Goal: the pressure where NiSi (Pnma)'s volume per atom comes to 11.487 Å³, within 0.020 Å³. Calculations are done with r2SCAN in GPAW. Runs are possible only at 0, 2, 4, 6 and 8 GPa.

The first run is at 0 GPa. It gives 11.964 Å³. The current value is too high. Physics tells us that pressure lowers the volume per atom. This points to 2 GPa, which gives 11.834 Å³. Draw a straight line through the last two results. It meets the target near 7.3 GPa. So the next run is at 8 GPa, which gives 11.486 Å³. The value lies within the tolerance, so we stop.